Finding the biaxial strain in the (001) plane that gives Zr3HfO8 (Amm2) a target strain normal to the plane

We search for the biaxial strain in the (001) plane that sets the strain normal to the plane of Zr3HfO8 (Amm2) to 0.58 % within 0.08 %. Each run uses MACE-MPA-0+D3(BJ) in MACE. Calculations are available only at -1.5, -0.75, +0.75 and +1.5 %.

We start at −0.75 %. This gives 0.38 %.

The result to date is too low. The next step follows from the fact that a crystal that is stretched in a plane usually gets thinner across it. Setting −1.5 % gives 0.80 %.

Between −1.5 % and −0.75 %, two neighbouring settings, the result passes the target of 0.58 %. Both results lie outside the tolerance. With 0.38 %, −0.75 % is the closer of the two. The target would be reached at roughly −1.11 % on a straight line.